Our task is to find the thickness of a film with (10-10) faces for which the minimum direct gap of ZnSe (wurtzite) comes to 1.46 eV, allowing a deviation of 0.04 eV. The calculations are done with LDA in GPAW. The structures themselves come from an earlier relaxation with r2SCAN, not from the method used for the properties. Only a fixed set of settings is available for the runs, namely 3.5, 7, 10.5 and 14 Å.

We begin at 3.5 Å and obtain 2.18 eV.

With the starting setting at one extreme and its result too high, the remaining options all lay in one direction. Following that direction, 10.5 Å was run next and gave 1.56 eV.

The last step went the right way, but not far enough, so we go further, to 14 Å. This gives 1.45 eV.

That is close enough to the target of 1.46 eV, and no further runs were needed. In total the search took three runs.